The question was which of 14 films that contain nitrogen has an ionisation energy of 5.38 eV, within 0.10 eV. I calculated the ionisation energy one candidate at a time with PBE in Quantum ESPRESSO.

For each candidate, the band gap is known from previous calculations:

| candidate | crystal structure | film | band gap (eV) |
|---|---|---|---|
| LiNO2(100) | Imm2 | 9.9 Å | 2.57 |
| Al2PN(11-20) | R3m | 7.0 Å | 1.36 |
| Ca2HN(11-20) | P-3m1 | 5.3 Å | 0.73 |
| YAlN2(11-20) | R3m | 5.1 Å | 0.95 |
| La2YSc3In3N9(010) | – | 7 Å, La at the surface | 1.23 |
| SiGeN2O(010) | Cc | 8.5 Å | 2.25 |
| Ba3BiN(10-10) | P6_3/mmc | 13.5 Å | 0.48 |
| Sc4AlN5(110) | I4/mmm | 4.5 Å | 0.82 |
| Al2InN3(11-20) | P3m1 | 6.5 Å | 1.22 |
| BN(110) | zinc blende | 5.1 Å | 2.57 |
| BaCSNCl(010) | P2_1/m | 9.3 Å | 4.04 |
| YAl2InN4(11-20) | P3m1 | 5.1 Å | 0.78 |
| YScAlN3(100) | C2/m | 14.4 Å | 0.90 |
| HgGeAsN(11-20) | P3m1 | 7.7 Å | 0.94 |

The guide here was a trend from earlier results for films that contain nitrogen, in which a larger band gap mostly comes with a higher ionisation energy. First up was YAlN2(11-20), with a result of 3.55 eV. Too low, so I picked SiGeN2O(010), whose band gap of 2.25 eV is larger. Its result was 6.56 eV. A linear estimate from the last two results gives a band gap of about 1.74 eV. The nearest candidate still left was Al2PN(11-20) (1.36 eV), which gave 5.29 eV. This one fits, and the search ended after three runs.